### In3Cu2 (C2/m): pressure required for a target lattice parameter a

At what pressure does the lattice parameter a of In3Cu2 (C2/m) come to 5.5220 Å, within 0.0100 Å? This is settled by calculations with PBEsol in the unnamed plane-wave code. No settings other than 0, 2.5, 5 and 7.5 GPa were accessible to the calculations.

The search starts at 0 GPa, which gives 5.5963 Å. Since pressure usually shortens the lattice parameters and the present value is too high, 5 GPa is the natural next setting. It yields 5.4565 Å. A straight line through the last two runs reaches the target at about 2.7 GPa. The nearest available setting, 2.5 GPa, gives 5.5202 Å. This is close enough to the target, and three runs suffice.